Which of 15 films with (101) faces has a band gap of 4.92 eV, within 0.20 eV? We calculate the band gap of one candidate at a time with r2SCAN in the unnamed code. From earlier calculations, the mean nearest-neighbour distance of each candidate is known. The values are as follows.

```
candidate       crystal structure                     film  mean nearest-neighbour distance (Å)
Ba3Lu2O6(101)              I4/mmm                    4.2 Å                                 2.23
LaNbO4(101)                I4_1/a                    9.7 Å                                 1.95
Co2Sn3Bi(101)                   –   8 Å, Bi at the surface                                 2.60
Cu2Ag3(101)                P4/nmm                   11.2 Å                                 2.64
Ta2Si(101)                      –  10 Å, Si at the surface                                 2.57
NiRuSi4(101)               P4/mmm                    6.4 Å                                 2.30
SrB2C2(101)                I4/mcm                    8.9 Å                                 1.74
SiO2(101)                  rutile                    9.0 Å                                 1.68
Al5CoRu4(101)              P4/mmm                   11.6 Å                                 2.50
Sr3Al2O6(101)              I4/mmm                    7.4 Å                                 2.02
Th2Ag(101)                 I4/mcm                    9.1 Å                                 3.08
La2BiTe(101)             I4_1/amd                   11.6 Å                                 3.18
SrAlGaSe4(101)             P4/nbm                   12.0 Å                                 2.47
LaZnPO(101)                P4/nmm                    7.3 Å                                 2.33
ZrO2(101)                P4_2/nmc                   11.8 Å                                 2.07
```

Earlier results for films with (101) faces show that those with a larger mean nearest-neighbour distance mostly have a smaller band gap. This trend guides the choice of candidates.

ZrO2(101) goes first, with a band gap of 4.18 eV. Too low. We turn to Sr3Al2O6(101), whose mean nearest-neighbour distance is smaller at 2.02 Å, and obtain 2.94 eV. Sr3Al2O6(101) goes the wrong way, which shows that the mean nearest-neighbour distance alone does not decide the outcome. We carry on. Since the value lies below the target, we choose SiO2(101) for its smaller mean nearest-neighbour distance, 1.68 Å. Its result is 4.98 eV. That matches the target of 4.92 eV, and the search ends after three runs.